We search 8 crystals of space group P3m1 for a maximum atomic spin moment of 3.781 μB, within 0.100 μB, calculating one candidate after another with PBEsol in Quantum ESPRESSO 7.5. Earlier calculations give the volume per atom of each candidate. The table below lists them.

```json
[
  {"candidate": "Zn3CuO4", "volume per atom (Å³)": 11.677},
  {"candidate": "Mn2NiSe2S", "volume per atom (Å³)": 15.956},
  {"candidate": "CoCuAg", "volume per atom (Å³)": 12.957},
  {"candidate": "Zn5CoO6", "volume per atom (Å³)": 11.700},
  {"candidate": "Mn2Co3Pd", "volume per atom (Å³)": 11.189},
  {"candidate": "CoNiPt", "volume per atom (Å³)": 12.273},
  {"candidate": "TiCo6Si3Ge3", "volume per atom (Å³)": 11.922},
  {"candidate": "MnHgSe2", "volume per atom (Å³)": 26.538}
]
```

We can use what is known for crystals of space group P3m1. In earlier results, those with a larger volume per atom mostly had a larger maximum atomic spin moment, so that is how we pick.

1. Starting with Mn2Co3Pd, we get 1.827 μB.
2. Since that is too low, we choose Mn2NiSe2S, with a larger volume per atom of 15.956 Å³, and obtain 3.712 μB.

The search stops with this crystal, since it is the one we were looking for.